At which pressure does the lattice parameter a of TaN (rock salt) reach 4.372 Å, within 0.001 Å? This is answered here by calculations with PBEsol in SIESTA. Keep in mind that runs exist only for 0, 2.5, 5 and 7.5 GPa, so the answer must be one of these settings.

A first calculation at 0 GPa yields 4.381 Å. Because pressure usually shortens the lattice parameters, a result that is too high tells us which side to search on. The next run uses 2.5 GPa and gives 4.372 Å. This is close enough to 4.372 Å to stop, after two runs in total.